## How the pressure sets the maximum atomic spin moment of Mn2NiAuSb2 (R3m)

At what pressure does the maximum atomic spin moment of Mn2NiAuSb2 (R3m) reach 4.004 μB, to within 0.006 μB? Calculations with LDA in SIESTA 5.4.2 answer the question. Each structure had first been relaxed with PBEsol, a separate method from that used for the calculations themselves. The calculations can only be run at a fixed set of settings, however: 0, 2, 4, 6 and 8 GPa.

Starting at 6 GPa, we obtain 3.936 μB. The result lies below the target. To learn which way to move, we need a second point, so the next run is at 8 GPa. It comes out at 3.908 μB.

Drawing a straight line through the two most recent results puts the target near 1.1 GPa. We run at 2 GPa, the closest setting on offer, and get 3.993 μB. The direction was right but the step too short, so the next run goes further, to 0 GPa, and yields 4.023 μB. Neither 0 GPa nor 2 GPa will do, although the target of 4.004 μB sits between their results. These are neighbouring settings, so nothing in between is available. The best that can be offered is 2 GPa, at 3.993 μB, while a linear estimate places the ideal setting near 1.3 GPa.